## Which of the crystals that contain aluminium has the wanted Young's modulus?

Here the question is which of 8 crystals that contain aluminium reaches a Young's modulus of 93.4 GPa, give or take 10.0 GPa. The Young's modulus is computed for one candidate at a time, with PET-OMAD-S in UPET. The following table collects the volume per atom of the candidates, as obtained in earlier calculations.

```
candidate,volume per atom (Å³)
Al6PN5 (P3m1),11.720
Sc6Al3GaN10 (Amm2),10.267
Ti2Al5Mo (Pmm2),15.302
Al2In4SbP5 (Pm),24.865
Al2Ir (P4/mmm),16.864
AlInHgSe4 (I-4),27.080
Al5Cu (Pmmm),15.166
TiAl3N4 (Pm-3m),8.607
```

Among crystals that contain aluminium, a larger volume per atom has mostly gone with a lower Young's modulus in earlier results. This guides which candidate to try next.

First, Sc6Al3GaN10 is calculated, with a result of 386.6 GPa. The result lies above the target, so we pick Al2In4SbP5, whose volume per atom of 24.865 Å³ is larger. Its result is 76.9 GPa. Because the last result is too low, the next choice is Al2Ir, a crystal with a smaller volume per atom (16.864 Å³). It gives 194.7 GPa. After three runs, we stop the search without having found the crystal we were looking for. The rule we followed, together with the values obtained so far, places the wanted volume per atom between 16.864 Å³ and 24.865 Å³. No candidate left on the list lies in that interval. The nearest value we obtained was 76.9 GPa, for Al2In4SbP5.